We want to find, among 13 crystals that contain chlorine, one whose density is 3.96 g/cm³ to within 0.10 g/cm³. Each candidate is calculated in turn with PET-OMat-S+D3(BJ) in UPET. The following table lists the mean atomic mass of all candidates, which is already available.

\begin{tabular}{lrr}
\hline
candidate & structure & mean atomic mass (u) \\
\hline
SrBiClO2 & Cmcm & 72.8 \\
Zn2NCl & R3m & 45.1 \\
Na2La2BiCl5 & I4/mmm & 71.0 \\
Cs3La3Si2Cl4 & Cc & 84.5 \\
Cs2GePbCl6 & Fm-3m & 75.8 \\
LiAlCl4 & P-4m2 & 29.3 \\
MgCdBr2Cl2 & Cm & 61.2 \\
BeCl2 & CdI2 type & 26.6 \\
CdHg3Cl8 & P-42m & 83.1 \\
GaTeCl & Pnnm & 77.6 \\
Li4BrCl3 & Pm-3m & 26.8 \\
Cs2NaYCl6 & Fm-3m & 59.0 \\
CsKSn2Cl6 & P4/mmm & 62.2 \\
\hline
\end{tabular}

The choice is guided by a pattern seen in earlier results for crystals that contain chlorine: a higher mean atomic mass mostly comes with a higher density. The search begins with BeCl2, at 2.55 g/cm³. Because the result is too low, we choose MgCdBr2Cl2 next, whose mean atomic mass of 61.2 u is higher. Its value is 3.93 g/cm³. That matches the target of 3.96 g/cm³ closely enough, and this crystal is the one the search was after.